Search among films with (10-10) faces for a target net spin moment per atom

Among 11 films with (10-10) faces, one with a net spin moment per atom of 0.878 μB (tolerance 0.040 μB) is sought. Candidates are calculated one by one using PBE in CP2K 2026.2. The density of states near the Fermi level of each candidate is known from earlier calculations and is listed below.

| candidate | crystal structure | film | DOS within 0.2 eV of the Fermi level (states/eV per atom) |
|---|---|---|---|
| Nb4V2C3(10-10) | – | 8 Å, V at the surface | 0.70 |
| MnZn3O4(10-10) | – | 11 Å, Mn at the surface | 0.06 |
| Ti3TeS2(10-10) | – | 8 Å, Te at the surface | 0.92 |
| FeGe(10-10) | P6/mmm | 5.7 Å | 0.64 |
| NbMnAs2(10-10) | – | 9 Å, As at the surface | 0.69 |
| NbV3C2(10-10) | – | 10 Å, Nb at the surface | 0.73 |
| Ti3SeS2(10-10) | – | 8 Å, Se at the surface | 0.81 |
| CrTe(10-10) | NiAs type | 3.6 Å | 0.36 |
| Nb3Mn3Sn2As4(10-10) | – | 9 Å, Sn at the surface | 0.79 |
| TaV3C2(10-10) | – | 10 Å, Ta at the surface | 0.73 |
| Nb3Mn3Bi2As4(10-10) | – | 9 Å, Bi at the surface | 0.71 |

The choice of candidates follows a trend seen earlier for films with (10-10) faces. Where the density of states near the Fermi level is higher, the net spin moment per atom is mostly smaller.

The search begins with Ti3TeS2(10-10), for which the result is 0.305 μB. Below target. The next candidate, NbMnAs2(10-10), has a lower density of states near the Fermi level of 0.69 states/eV per atom and returns 0.904 μB. This is the crystal that was looked for, and the search ends.